**Finding the pressure at which Si4SnC5 (I-4m2) reaches a target volume per atom**

For Si4SnC5 (I-4m2), the aim is to find the pressure at which the volume per atom comes to 11.207 Å³, within 0.040 Å³, using PET-OMat-S calculations in UPET 0.3.1. Only the settings 0, 5, 10 and 15 GPa were available for the runs.

With 0 GPa as the first setting, the result is 11.515 Å³.

It is known that pressure lowers the volume per atom. With the present value too high, the next run therefore uses 5 GPa, which yields 11.226 Å³.

Here the tolerance is met, and the search stops after two runs in total.